# Shear modulus of crystals that contain oxygen: selection of a candidate

Which of 10 crystals that contain oxygen has a shear modulus of 98 GPa, within 3 GPa? Candidates are calculated one at a time with PBE in VASP 6.6.1.

Earlier calculations provide the formation energy for all candidates, as listed below.

```
candidate	structure	formation energy (eV/atom)
NbRuO4	Cmmm	-1.8431
Sc2TaNbN4O2	Amm2	-1.8678
KLiTa2O6	Pmm2	-2.6722
SiCO4	F-43m	-1.6698
TiGe2SnO6	R3m	-1.7660
LuGaO3	R3c	-2.6225
Mg5Zn2O7	I4/mmm	-2.3215
TiO2	rutile	-3.0397
InCu2BiO4	P2/m	-0.9971
Ti2N2O	I4/mmm	-1.9681
```

For crystals that contain oxygen, earlier results indicate that the shear modulus is mostly lower when the formation energy is higher. This rule guided the next choice.

The first candidate is NbRuO4, with a shear modulus of 79 GPa.

The value is below the target, and Mg5Zn2O7, with a lower formation energy of -2.3215 eV/atom, is tried next. It gives 100 GPa.

The result matches the target of 98 GPa, so this is the crystal sought. The search took two runs.